Among 12 crystals of three elements, the aim is to find a crystal with a formation energy of -2.05 eV/atom, within 0.08 eV/atom. The calculations use r2SCAN in the unnamed code and treat one candidate at a time. Values of the mean nearest-neighbour distance for all candidates come from earlier calculations and are shown here.

```
candidate	structure	mean nearest-neighbour distance (Å)
Ti2RuMo	P4/mmm	2.681
Zn2CdO3	P3m1	1.993
LaWB4	Cmmm	2.064
CaNbO3	cubic perovskite	2.164
V2Ni2N	P4/mmm	2.039
NiIrSn4	P4/mmm	2.709
Mg2NbO3	Immm	2.069
NbPtMo2	P4/mmm	2.751
HfMo2C3	P-3m1	2.206
BaMgSi	P4/nmm	3.031
NiRuSi2	P4mm	2.328
SrSb2O6	P-31m	2.057
```

Among crystals of three elements, a larger mean nearest-neighbour distance has mostly gone with a higher formation energy in earlier results, and the search uses this as a guide. The first candidate is NbPtMo2, and its formation energy comes out as -0.16 eV/atom. With the value too high, a candidate with a smaller mean nearest-neighbour distance follows. SrSb2O6, whose mean nearest-neighbour distance is 2.057 Å, gives -2.08 eV/atom. The search ends here, as this crystal is the one that was looked for.